### SnS2 (CdI2 type): volume per atom against biaxial strain in the (0001) plane

Target: volume per atom of SnS2 (CdI2 type) equal to 23.05 Å³ ± 0.04 Å³, varying the biaxial strain in the (0001) plane. Method: PBE+D3, run in GPAW. Calculations are available only at the following settings: -2.4, -1.6, -0.8 and 0 %.

The search begins at 0 %, where the value obtained is 23.26 Å³. The setting −0.8 % is chosen next, since the value so far is too high and stretching a crystal usually gives it more volume. The calculation at −0.8 % gives 23.04 Å³. The deviation from 23.05 Å³ is within the tolerance. The search is complete after two runs. An interpolation between the runs puts the setting that gives exactly 23.05 Å³ near −0.764 %.